The task is to find the biaxial strain in the (001) plane at which Sn2SeS3 (P2_1/m) has a band gap of 0.80 eV. A deviation of 0.01 eV is allowed. Each run is a calculation with PBE+D3(BJ), done in VASP. Calculations are available only at -2.25, -1.5, -0.75 and 0 %.

First, a run at -2.25 %. This gives 0.67 eV. The first run used a setting at one end of the range, and its value is too low. Only settings on one side remain. The next run uses -0.75 %. It gives 0.77 eV. A linear estimate from the last two runs gives about -0.30 %. The nearest available setting is 0 %. There we get 0.80 eV. This meets the target of 0.80 eV within the tolerance. The search took three runs.

For reference, the runs are listed below in the order in which they were made.

```
strain (%),band gap (eV)
-2.25,0.67
-0.75,0.77
0,0.80
```